**Tuning LiAlO2 (P4_12_12) to a target volume per atom by way of the share of Li replaced by Na**

For LiAlO2 (P4_12_12), the share of Li replaced by Na is varied until the volume per atom is 11.57 Å³ within 0.10 Å³. Each run is a PBEsol calculation in ABINIT. Runs are possible only at 0, 25, 50, 75 and 100 %.

First run at 100 % gives 12.55 Å³.

The first run used an extreme setting and gave a value that is too high, so only settings on one side remain. Next is 50 %, which gives 11.57 Å³. This is within the tolerance, so the search ends.